# Screening of crystals that contain chromium for a target longitudinal speed of sound

Among 11 crystals that contain chromium, a crystal with a longitudinal speed of sound of 5.99 km/s within 0.10 km/s is sought. The candidates are calculated one after another with MACE-MPA-0 in MACE 0.3.16. As a starting point, the volume per atom of each candidate, as determined in earlier calculations, is shown below.

```
candidate  structure  volume per atom (Å³)
CrCoRuSi       F-43m                 12.18
CrIn2TeO8       Cmmm                 12.24
VCrB4           Pmma                  7.68
TaNbCr2O8       C222                 12.51
Zr4VCr2N7       C2/m                 10.87
CrWN          P4/nmm                 10.93
Hf4CrN5         I4/m                 11.19
TaCrWC          P3m1                 13.28
NbCrMo2N4      P-3m1                  9.88
TiCrC           P3m1                 11.20
ZrTi5CrN7       I4mm                  9.97
```

In earlier results for crystals that contain chromium, crystals with a larger volume per atom were mostly found to have a lower longitudinal speed of sound, and this was taken into account in choosing the next candidate.

The first candidate is Zr4VCr2N7, for which a longitudinal speed of sound of 7.21 km/s is obtained.

This result is too high, so a crystal with a larger volume per atom is taken next: CrCoRuSi, with a volume per atom of 12.18 Å³. It gives 6.05 km/s.

This crystal meets the target within the tolerance and is thus the one being looked for.